Question: what biaxial strain in the (001) plane gives GeO2 (rutile) a strain normal to the plane of 0.3 %, within 0.1 %? Runs at several settings with PBE+D3(BJ)-ATM in the unnamed code answer it. Possible runs are restricted to the settings -1, -0.5, +0.5 and +1 %.

We start at +0.5 % and obtain -0.3 %. So far the result is too low. From physics we know that a crystal that is stretched in a plane usually gets thinner across it. Following that, the next run is at -0.5 %, which gives 0.3 %. With this, the target 0.3 % is met within the tolerance. The search is complete.